# Adjusting the strain along [0001] under uniaxial stress to set the uniaxial stress of Ti2AlW2C3 (P3m1)

At which strain along [0001] under uniaxial stress does the uniaxial stress of Ti2AlW2C3 (P3m1) reach 4.756 GPa, within 0.600 GPa? We answer this with a series of PBE calculations in VASP. Runs were possible at -2, -1, +1 and +2 % and at no other settings, which limits the question to these points.

A first calculation at +1 % gives 3.008 GPa. The value so far was too low. Because more stretching needs more tensile stress, the next run used +2 %, which gave 5.901 GPa. The target of 4.756 GPa falls between the results for +1 % and +2 %, and since no setting lies between these two, the search stops here without success. Of the pair, +2 % comes closest, at 5.901 GPa. A linear estimate between the two gives about +1.6 %.